Which of these 12 crystals of space group Imm2 has a maximum zone-centre phonon frequency without LO shift of 750.49 cm⁻¹, within 20.00 cm⁻¹? I calculated the maximum zone-centre phonon frequency without LO shift one candidate at a time with PET-OMat-S in UPET 0.3.1. Earlier calculations give the volume per atom of every candidate, listed below.

```
candidate  volume per atom (Å³)
TaNbCrC3                 10.671
HgPb2Te3                 34.792
VNiPt                    13.096
In3Sb2As                 34.084
CrReW2O12                13.947
SiGe4Sn                  25.248
Ge2Sn5C3                 20.910
Al3P2N                   16.763
Al7Sb4P3                 25.842
Ta5NbC3N3                11.877
TaNbP2                   16.050
FeNi2Pt2                 13.158
```

Past results on crystals of space group Imm2 point one way. A larger volume per atom usually comes with a lower maximum zone-centre phonon frequency without LO shift, and that helps decide what to try.

The first run is for SiGe4Sn: 351.22 cm⁻¹. The result is below the target, so the next candidate should have a smaller volume per atom. Ta5NbC3N3 has 11.877 Å³ and comes out at 756.79 cm⁻¹. This crystal fits the target of 750.49 cm⁻¹. The search ends here.